The effective hole mass of KCl (rock salt) is to be brought to 1.359 mₑ, within 0.020 mₑ, by adjusting the share of Cl replaced by Br. All runs use PBEsol in VASP 6.6.1. Results can be obtained at 0, 25, 50, 75 and 100 %. Intermediate or additional settings are not available.

Starting at 0 %, the value obtained is 1.588 mₑ.

An extreme setting was used for the first run, and the resulting value exceeded the target. The remaining settings all lie on one side of it. Of these, 50 % came next and gave 1.359 mₑ.

This lies within the tolerance, and the search ends here.